Target: a maximum zone-centre vibration frequency of 227.0 cm⁻¹ for ZnCoTe2 (P-4m2), within 2.0 cm⁻¹. Calculations with CHGNet 0.3.0+D3(BJ) in the chgnet package search over biaxial strain in the (001) plane. The search is limited to runs at -1.5, 0, +1.5 and +3 %.

A first calculation at 0 % yields 219.8 cm⁻¹.

The value falls short of the target, and the right direction is not yet clear. At -1.5 %, the result is 227.7 cm⁻¹. This is within tolerance of the target, 227.0 cm⁻¹, and the search ends after two runs.